Among 8 crystals that contain manganese, one is sought whose Fermi velocity lies within 0.100 ×10⁵ m/s of 2.874 ×10⁵ m/s. Each candidate is calculated in turn with PBE+SOC in Elk 10.4.9. The crystal structures had been relaxed beforehand with PBEsol. Known mean atomic mass of the candidates:

```
candidate  structure  mean atomic mass (u)
MnAl       CsCl type                 40.96
MnZn       CsCl type                 60.16
MnNiSe2        P-3m1                 67.89
MnAlCd2      Heusler                 76.69
MnAlAu2      Heusler                118.97
MnNi       CsCl type                 56.82
MnAu       CsCl type                125.95
MnS        rock salt                 43.50
```

Earlier results for crystals that contain manganese show that those with a higher mean atomic mass mostly have a higher Fermi velocity. This guides the choice of candidates.

1. The calculation of MnZn, as first candidate, yields 3.096 ×10⁵ m/s.
2. Too high. Moving to a lower mean atomic mass, the search takes MnNi, whose mean atomic mass is 56.82 u, and obtains 2.942 ×10⁵ m/s.

This crystal meets the target of 2.874 ×10⁵ m/s, which concludes the search after two runs.